**MoSeS (P6_3mc): number of layers needed for a given energy above the bulk**

Goal: find the number of layers at which the energy above the bulk of MoSeS (P6_3mc) reaches 0.67 J/m², within 0.01 J/m². Calculated with PBE+D3(BJ) in GPAW 26.7.0. We can compute at 1, 2, 3 and 5 layers and at no other settings.

At 1 layer the value is 0.57 J/m².

The first run used the setting at one end of the range. Its value was too low. Only settings on one side are left, so 3 layers is next. It gives 0.64 J/m².

Closer, still short. Further to 5 layers. Result: 0.67 J/m².

This meets the target of 0.67 J/m². Done after three runs.

Full list of runs, in sequence:

| layers | energy above the bulk (J/m²) |
|---|---|
| 1 | 0.57 |
| 3 | 0.64 |
| 5 | 0.67 |